Runs with LDA in SIESTA 5.4.2 determine at which biaxial strain in the (100) plane the density of states near the Fermi level of NiPt (P4/mmm) comes to 1.86 states/eV per atom, within 0.01 states/eV per atom. The available settings are limited to -1.2, 0, +1.2 and +2.4 %.

A first run at 0 % yields 1.78 states/eV per atom.

This is too low, and one run does not show which way to go. A second run at -1.2 % gives 1.86 states/eV per atom. The result is within the tolerance, and the search stops.